For CdSnO3 (R32), we ask which biaxial strain in the (0001) plane gives a minimum direct gap of 1.280 eV, with a tolerance of 0.009 eV, and answer it with r2SCAN runs in the unnamed plane-wave code. Runs can be performed at -3, -1.5, 0, +1.5 and +3 %, but not at any intermediate setting.

A first run at 0 % gives 1.308 eV.

Too high so far. To see which way to move, we add a run at −1.5 %, giving 1.331 eV.

By a linear estimate the target lies near +1.8 %. The nearest setting we can use is +1.5 %, which gives 1.262 eV.

The search ends without a match. Results for 0 % and +1.5 %, two adjacent settings, enclose 1.280 eV but both miss the tolerance. We report +1.5 %, at 1.262 eV, as the closest, and estimate from a straight line that the target would be reached at about +0.9 %.

All the runs described above appear in the following table, in the order in which they were made.

| strain (%) | minimum direct gap (eV) |
|---|---|
| 0 | 1.308 |
| −1.5 | 1.331 |
| 1.5 | 1.262 |